Our aim is to find the biaxial strain in its plane at which ZrHfSnSe6 (single layer) has an ionisation energy of 5.87 eV, within 0.02 eV. To this end we carry out a series of PBEsol calculations in VASP. In answering this, we are restricted to the settings at which a run can be made, namely 0, +1.5, +3 and +4.5 %.

The search opens with a run at 0 %, which gives 5.73 eV. The first run was made at one end of the range of settings, and its value came out too low. Only settings on one side of it are left to try, so we turn next to +1.5 %, which gives 5.87 eV. The result therefore lies close enough to the target of 5.87 eV, and we stop after two runs.